## A search among crystals that contain chlorine for a chosen band gap

The task: among 13 crystals that contain chlorine, find one with a band gap of 2.18 eV, within 0.20 eV. Each candidate is calculated in turn with PBE0@PBE in GPAW 26.7.0. Each crystal structure was first relaxed with r2SCAN, then used in these calculations.

Each candidate comes with a known mean atomic mass:

| candidate | mean atomic mass (u) |
|---|---|
| Y4AsClO4 (P2/m) | 53 |
| NaLiCl2 (P4/mmm) | 25 |
| PbHCl (P4/nmm) | 81 |
| LiAgCl2 (R-3m) | 46 |
| Li3ICl2 (I4/mmm) | 36 |
| Na3YCl6 (R-3) | 37 |
| Cs2SnPbBr2Cl4 (I4/mmm) | 89 |
| Na3YCl6 (P2_1/c) | 37 |
| Cs2InAgCl6 (Fm-3m) | 70 |
| Rb2SnCl6 (Fm-3m) | 56 |
| PbBrCl (P4/nmm) | 108 |
| K2SnCl6 (Fm-3m) | 46 |
| Cs2SnI4BrCl (I4mm) | 112 |

The choice is guided by earlier results. In crystals that contain chlorine, a higher mean atomic mass mostly comes with a smaller band gap.

For Cs2InAgCl6, the first candidate, the calculation gives 3.18 eV. The value is above the target. Next is Cs2SnPbBr2Cl4, with a higher mean atomic mass of 89 u. It gives 2.26 eV. That is close enough to 2.18 eV. The search ends after two runs.